To find a crystal with a minimum direct gap of 3.7 eV within 0.1 eV among 14 crystals of two elements, candidates are calculated one after another with BLYP+D3(BJ) in SIESTA.

Earlier calculations give the mean nearest-neighbour distance of each candidate, listed in the table below.

| candidate | structure | mean nearest-neighbour distance (Å) |
|---|---|---|
| Sr2Si | antifluorite | 3.2586 |
| LiO | P6_3/mmc | 1.8056 |
| Ba2Si | antifluorite | 3.4405 |
| LiN3 | R-3m | 1.4608 |
| Mg3As2 | P-3m1 | 2.6310 |
| AlSe | P6_3mc | 2.4726 |
| In2O3 | R-3 | 2.1523 |
| CdSe | wurtzite | 2.6626 |
| Mg2Si | antifluorite | 2.7046 |
| Al2O3 | R-3c | 1.8621 |
| Mg3Sb2 | P-3m1 | 2.8426 |
| AlP | zinc blende | 2.3695 |
| ZnSe | zinc blende | 2.4663 |
| KN3 | R-3m | 1.6127 |

Among crystals of two elements, a larger mean nearest-neighbour distance mostly goes with a smaller minimum direct gap, according to earlier results. The search uses this trend to pick the next candidate.

1. For Al2O3, the first candidate, the result is 6.2 eV.
2. The next candidate, Mg2Si, has a larger mean nearest-neighbour distance of 2.7046 Å, chosen because the last result was too high. Its result is 2.2 eV.
3. Joining the last two points by a straight line gives about 2.3887 Å as the mean nearest-neighbour distance for the target. Among those left, AlP at 2.3695 Å is nearest, with a result of 3.7 eV.

The search therefore ends here, with this crystal as the one sought.